The task in this entry is to find the share of As replaced by Sb at which the density of states near the Fermi level of AlAs (rock salt) comes to 0.408 states/eV per atom, with a tolerance of 0.006 states/eV per atom. I use r2SCAN in VASP 6.6.1. I can only run calculations at the following settings: 0, 25, 50 and 100 %.

Beginning with 25 %, I get 0.391 states/eV per atom. This lies too low, but from one point I cannot tell which way the setting should move. A second run at 100 % gives 0.470 states/eV per atom. The linear estimate through the last two points is 41 %. Taking the nearest available setting, 50 %, I obtain 0.419 states/eV per atom. I end the search without a match. Between 25 % and 50 %, two neighbouring settings, the result passes 0.408 states/eV per atom, yet both fall outside the tolerance. Of the two, 50 % comes closest with 0.419 states/eV per atom. Interpolating linearly, I place the target at about 40 %.